To find a crystal among 11 crystals that contain phosphorus whose volume per atom equals 29.689 Å³ within 0.500 Å³, we calculated the volume per atom candidate by candidate using r2SCAN in the unnamed plane-wave code. For all candidates, the mean atomic mass is available in advance and is summarized below.

<table>
<tr><th>candidate</th><th>structure</th><th>mean atomic mass (u)</th></tr>
<tr><td>Ga2AsP</td><td>P3m1</td><td>61.34</td></tr>
<tr><td>AlIn2P2N</td><td>P3m1</td><td>55.43</td></tr>
<tr><td>Ca3Ag3AsP2</td><td>P3</td><td>64.52</td></tr>
<tr><td>Ga4As2PN</td><td>R3m</td><td>59.21</td></tr>
<tr><td>Ba3BiP</td><td>P-6m2</td><td>130.39</td></tr>
<tr><td>Ga2AsP</td><td>Pm</td><td>61.34</td></tr>
<tr><td>TiPN3</td><td>Amm2</td><td>24.17</td></tr>
<tr><td>GaB3Sb2AsP</td><td>Pm</td><td>56.45</td></tr>
<tr><td>ScP</td><td>rock salt</td><td>37.97</td></tr>
<tr><td>ZnSnBiP</td><td>I2_12_12_1</td><td>106.01</td></tr>
<tr><td>Al2Ga3P5</td><td>R3m</td><td>41.80</td></tr>
</table>

Among crystals that contain phosphorus, earlier results indicate that a higher mean atomic mass is mostly accompanied by a larger volume per atom. This relation was used to select the next candidate. For the first candidate, Ga4As2PN, we obtain a volume per atom of 19.185 Å³. This is below the target, so we turned to a crystal with a higher mean atomic mass, namely ZnSnBiP (106.01 u), which gives 28.034 Å³. As the value lies below the target, the search continued with Ba3BiP, which has a higher mean atomic mass of 130.39 u and gives 49.711 Å³. With the aim of reaching 29.689 Å³, the search was guided by a rule that, together with the values computed so far, narrows the mean atomic mass of the wanted crystal to between 106.01 u and 130.39 u. Since no candidate left untried has a mean atomic mass in this window, the search stops at this point. In three runs, the nearest value was 28.034 Å³, found for ZnSnBiP.